### Searching films that contain phosphorus for a target ionisation energy

The question is which of 15 films that contain phosphorus has an ionisation energy of 6.53 eV. A tolerance of 0.10 eV is allowed. Each candidate is calculated one at a time with HSE06 in VASP 6.6.1. The geometry of each crystal was first relaxed with PBEsol.

Each candidate's band gap was calculated before. The values are listed here.

```
candidate             crystal structure                     film  band gap (eV)
AlP(11-20)                     wurtzite                    3.9 Å          3.005
ThHfAg2P2O2(100)                      –   8 Å, Hf at the surface          0.813
CsKZn2P2(11-20)                       –   8 Å, Cs at the surface          1.962
AlBP2(11-20)                        R3m                    7.0 Å          1.508
Zn7Al7As2P5S7(11-20)                  –  13 Å, As at the surface          2.535
Al4AsP3(010)                         Cm                    7.8 Å          2.021
Al5As3P2(100)                     I-4m2                    4.0 Å          2.694
Ga2AsP(110)                           –   8 Å, As at the surface          1.637
AlPO4(001)                         P2_1                    4.5 Å          7.401
Al3AsP2(11-20)                     P3m1                    9.8 Å          1.549
In3SbAsP(010)                        Cm                    8.7 Å          1.679
GaBP2(11-20)                       P3m1                    5.2 Å          0.655
Cd2Si2SbP3(11-20)                     –   8 Å, Sb at the surface          0.956
In2CuPS2(100)                     I-4m2                    4.0 Å          1.889
SrCaPBr(110)                     P4/mmm                    9.2 Å          1.308
```

We limit the rule to films that contain phosphorus. For these, earlier results show that a larger band gap mostly means a higher ionisation energy. The next candidate is chosen accordingly.

1. The first candidate is SrCaPBr(110). Its ionisation energy comes out as 3.68 eV.
2. The result lies below the target. So we move to a larger band gap. Al5As3P2(100), with 2.694 eV, gives 6.18 eV.
3. Draw a straight line through the last two points. It meets the target near a band gap of 2.888 eV. AlP(11-20) is closest, at 3.005 eV, and yields 6.50 eV.

That is the crystal we wanted. The search took three runs.